To find the biaxial strain in the (001) plane that gives Zn2BeHgTe4 (C2) a density of 5.933 g/cm³ within 0.007 g/cm³, I ran SevenNet-0 calculations in SevenNet. The setup allows runs at 0, +0.8, +1.6 and +2.4 % and at no other settings.

Run one, at 0 %: 6.034 g/cm³. The value so far is too high. Since stretching a crystal usually lowers its density, the next run was +1.6 %, which gave 5.937 g/cm³. The result is within the tolerance. The search is finished after two runs.